This entry seeks the biaxial strain in the (0001) plane at which ZrSiC2 (P3m1) has a volume per atom of 13.11 Å³. A deviation of 0.04 Å³ is accepted. The runs use PBEsol in Quantum ESPRESSO. Each run must use one of the settings -2, -1, 0, +1 and +2 %.

The first run, at −2 %, gives 12.76 Å³.

The value so far is too low. It is known that stretching a crystal usually gives it more volume. The next setting is chosen on the side this points to. That setting is 0 %. It gives 13.13 Å³. This lies within the tolerance, and the search ends.